Target ionisation energy within films with (100) faces

This search goes through 11 films with (100) faces, one at a time, until one shows an ionisation energy of 5.07 eV within 0.10 eV. Method: HSE06 in the unnamed code. Relaxation was done separately, with PBEsol, ahead of these calculations.

Earlier calculations give the band gap of every candidate:

```
candidate,crystal structure,film,band gap (eV)
Ca4As2O(100),I4/mmm,11.2 Å,0.339
KLaHf2O6(100),I-42m,11.4 Å,5.272
Na3LiAgBr2Cl3(100),Imm2,7.9 Å,3.967
ZnBeGeSnP4(100),I-4,13.5 Å,0.503
AlGaInSb3(100),Imm2,11.1 Å,1.068
Y2O3(100),C2/m,18.2 Å,4.815
AlIn2Sb2As(100),Imm2,6.6 Å,0.650
Sr2SeO3(100),–,"10 Å, Se at the surface",2.655
PbClF(100),P4/nmm,4.1 Å,4.823
Sc4AlN5(100),I4/m,13.9 Å,1.520
BaCu2PbO3(100),–,"13 Å, Pb at the surface",1.980
```

The choice follows earlier results for films with (100) faces: those with a larger band gap mostly have a higher ionisation energy as well.

First candidate: AlGaInSb3(100), with an ionisation energy of 4.93 eV.

To raise the result, the next crystal has a larger band gap: Sc4AlN5(100), at 1.520 eV. Its calculation gives 4.20 eV.

Sc4AlN5(100) breaks the rule of thumb: its result lies further from the target. The band gap does not settle everything, and the search continues. To raise the result, the next crystal has a larger band gap: Sr2SeO3(100), at 2.655 eV. Its calculation gives 5.73 eV.

Linear estimate from the last two results: a band gap of about 2.165 eV. Next is BaCu2PbO3(100) (1.980 eV), the closest left, with 5.12 eV.

The search ends here, with this crystal as the answer.